**Matching a wanted minimum direct gap within crystals that contain phosphorus**

Among 12 crystals that contain phosphorus, we are looking for a minimum direct gap of 1.27 eV, within 0.10 eV, calculating one candidate after another with evGW0@PBEsol in VASP. For the geometry, we relied on structures relaxed earlier with r2SCAN. For guidance we have the mean atomic mass of all candidates, as follows:

| candidate | structure | mean atomic mass (u) |
|---|---|---|
| AlGaIn2P4 | R3m | 56.3 |
| BP | R-3m | 20.9 |
| BP | zinc blende | 20.9 |
| AlGa2As2P | Imm2 | 57.9 |
| Ga2InAs2P | Imm2 | 72.5 |
| GaP | wurtzite | 50.3 |
| B3AsP2 | P3m1 | 28.2 |
| BP | wurtzite | 20.9 |
| AlGa3As3P | Pmm2 | 61.5 |
| Ga2BAs2P | Imm2 | 55.2 |
| Ga7As3P4 | R3m | 59.8 |
| B5As4P | R3m | 38.5 |

Among crystals that contain phosphorus, a higher mean atomic mass has mostly gone with a smaller minimum direct gap in earlier results, so that is our guide here.

1. First up is AlGa2As2P, with a minimum direct gap of 2.27 eV.
2. To bring the value down to the target, we chose a crystal with a higher mean atomic mass, namely Ga2InAs2P at 72.5 u. The result is 1.29 eV.

That matches the target of 1.27 eV, so this crystal is our answer and the search is done.